Calculations with PBEsol in the unnamed code were used to determine the biaxial strain in the (100) plane at which HfTi3O8 (Cm) attains a minimum direct gap of 2.547 eV, within 0.030 eV. Within this study, runs can be made at -2, -1, 0, +1 and +2 % and at no other setting.

A first calculation at 0 % results in 2.610 eV. The value exceeds the target, and with a single run the direction is unknown. At +2 %, a second calculation gives 2.411 eV. Linear estimation from the last two results places the target near +0.6 %, so we ran +1 %, which yields 2.474 eV. No setting reached the target of 2.547 eV. The neighbouring settings 0 % and +1 % bracket it, but neither result lies within the tolerance. The closest is 0 %, with 2.610 eV, and linear interpolation between the two results places the target at about +0.5 %.